**Finding a crystal with a chosen formation energy among crystals that contain zirconium**

Which of these 17 crystals that contain zirconium has a formation energy of -2.7308 eV/atom, within 0.1000 eV/atom? We calculate the formation energy with r2SCAN in VASP, one candidate at a time. Earlier calculations provide the mean nearest-neighbour distance for all candidates, listed here.

| candidate | structure | mean nearest-neighbour distance (Å) |
|---|---|---|
| ZrHfTiRuN4 | Pm | 2.150 |
| ZrHf2GeO8 | Cmmm | 1.984 |
| ZrTaSi | Ima2 | 2.670 |
| Zr2HfNiSi4 | Pm | 2.482 |
| SrCaZr2O6 | I-42m | 2.179 |
| SrZrNi2Sb2 | R3m | 2.615 |
| ZrTiSe4 | P-4m2 | 2.621 |
| ZrTiPb2O6 | Pmm2 | 2.039 |
| ZrHfC2 | P4/mmm | 2.337 |
| ZrNb2CN2 | Immm | 2.212 |
| BaZrFe2O6 | P4/mmm | 2.051 |
| ZrNi | Cmcm | 2.638 |
| Sr2ZrHfO6 | P4/mmm | 2.228 |
| Zr3C | P6_322 | 2.306 |
| ZrSi2GeO8 | P-1 | 1.811 |
| ZrTiN2 | P-6m2 | 2.194 |
| SrZr2PbO6 | Pmm2 | 2.156 |

For crystals that contain zirconium, earlier results give a useful rule: the mean nearest-neighbour distance and the formation energy mostly rise together, so a larger mean nearest-neighbour distance points to a higher formation energy. We let this guide the search.

1. The first candidate is ZrHf2GeO8, and its formation energy comes out as -3.2912 eV/atom.
2. Since we are below the target, we move to a larger mean nearest-neighbour distance. The candidate is ZrHfTiRuN4 (2.150 Å), and it gives -1.4116 eV/atom.
3. Fitting a straight line through the last two points, we aim for a mean nearest-neighbour distance of about 2.033 Å. That leads us to ZrTiPb2O6 (2.039 Å), which gives -2.6629 eV/atom.

This crystal is the one we were looking for, since its result lies within the tolerance of the target.